Calculations with PBEsol, run in the unnamed code, can tell us at which biaxial strain in its plane the ionisation energy of PbO (single layer) comes to 4.52 eV, within a tolerance of 0.01 eV. The calculations can only be carried out at a fixed set of settings, namely 0, +0.75, +1.5 and +3 %.

Starting at 0 %, the calculation returns 4.69 eV. The first run already used a setting at one end of the available range, and its result came out too high. That leaves only settings on one side to try, so the next run uses +0.75 %. It gives 4.64 eV. Following a straight line through the latest two runs leads to roughly +2.55 %. At +3 %, the closest setting, the value is 4.52 eV. This is close enough to the target of 4.52 eV, so the search stops after three runs.